Which of these 10 crystals that contain cobalt has a mean nearest-neighbour distance of 2.5453 Å, within 0.0200 Å? Each candidate is calculated in turn, with PBE in VASP. The mean atomic mass of each candidate is already known:

```
candidate     structure  mean atomic mass (u)
CoNiPd2            Cmmm                 82.62
FeCoSiGe           P2_1                 53.87
Co3Tc        Cu3Au type                 68.45
FeCo          CsCl type                 57.39
CoNiCu2            Cmmm                 61.18
FeCo2NiB2            Cm                 42.34
Al2CoNi          I4/mmm                 42.90
Na2FeCoO4         P-3m1                 28.09
Al8CoCu3             C2                 38.79
Fe2Co3Ni2Pd        Pmm2                 64.04
```

Earlier data on crystals that contain cobalt help here. Those with a higher mean atomic mass tend to have a larger mean nearest-neighbour distance. So the mean atomic mass points to the next candidate.

The search begins with Fe2Co3Ni2Pd, whose mean nearest-neighbour distance is 2.5004 Å. Since the result is too low, the next candidate has a higher mean atomic mass. This is Co3Tc, with 68.45 u. Its result: 2.5221 Å. The value falls short. The choice moves to a higher mean atomic mass: CoNiPd2, at 82.62 u. It gives 2.6417 Å. The search ends without a match. The results so far and the search rule place the wanted mean atomic mass between 68.45 u and 82.62 u. No untried candidate has a mean atomic mass in that range. The closest result was that of Co3Tc, at 2.5221 Å.